The target is a shortest interatomic distance of 1.567 Å for BN (zinc blende), with a tolerance of 0.001 Å. We vary the pressure and compute each setting with PBE in the unnamed plane-wave code. Runs are possible only at -2, -1, 0, 0.9, 2.1, 4.5, 9, 15, 22.5 and 30 GPa, and the search therefore stays within this set.

The first run, at 30 GPa, gives 1.533 Å. The current value is too low. Since pressure usually brings the atoms closer together, the search moves to 22.5 GPa, which gives 1.541 Å.

A linear estimate from the last two runs places the target near -1.88 GPa. We run at -2 GPa, the closest setting available, and obtain 1.572 Å. A straight line through the two latest runs points to about 1.95 GPa. The closest available setting, 2.1 GPa, returns 1.566 Å. This is close enough to the target of 1.567 Å, and the protocol ends after four runs.